A beginner's guide to choosing among crystals that contain cadmium by refractive index

The task is to pick, from 11 crystals that contain cadmium, the one whose refractive index is 2.5 within 0.1. We work through the candidates one by one, using PBEsol in VASP.

Before we start, it helps to look at the band gap of each candidate, which is known from earlier calculations.

```
candidate           structure  band gap (eV)
Mg3CdTe4                   Pm            1.8
BeCd2S3                  P3m1            1.5
Mg2ZnCdSeS3              Amm2            1.5
Mg5CdS6                  P31m            2.9
RbCdBr3                P6_3mc            2.7
CdP2                   Pna2_1            1.4
KCdCl3       cubic perovskite            1.7
MgCdS2                  I-42d            2.1
SrCdF4                 P4/mmm            4.0
Na4ZnCdS4                I222            2.0
Mg5CdSe6                 P3m1            1.7
```

When we look at earlier results for crystals that contain cadmium, a larger band gap tends to go with a lower refractive index. That gives us a sensible way to choose. Starting with Mg5CdSe6, we get a refractive index of 2.3. The result is below the target. Following the rule of thumb, we move to a smaller band gap and choose CdP2 (1.4 eV), which gives 3.2. The result is above the target. Following the rule of thumb, we move to a larger band gap and choose BeCd2S3 (1.5 eV), which gives 2.5. This crystal matches the target closely enough, and the search is complete.